For Ca2TiSiO6 (Fm-3m), the biaxial strain in the (001) plane was varied to bring the mean nearest-neighbour distance to 1.966 Å, within 0.001 Å. Each run was a PBEsol calculation in the unnamed code. The only settings at which runs could be carried out were 0, +1.5, +3 and +4.5 %.

At 0 %, the first calculation gave 1.959 Å.

At this point the value was too low. From physics, stretching a crystal usually moves its atoms apart. Following this, +1.5 % was run next and gave 1.964 Å.

Since the last step moved toward the target without reaching it, the next run was made further on, at +4.5 %, and gave 1.977 Å.

Since the target fell between the values at +1.5 % and +4.5 %, I chose +3 %, which lies between them. This gave 1.970 Å.

In the end no available setting worked. The target, 1.966 Å, was between the values from +1.5 % and +3 %, and both missed the tolerance. The best of these was +1.5 % at 1.964 Å. A linear fit between the two results suggested about +2.0 %.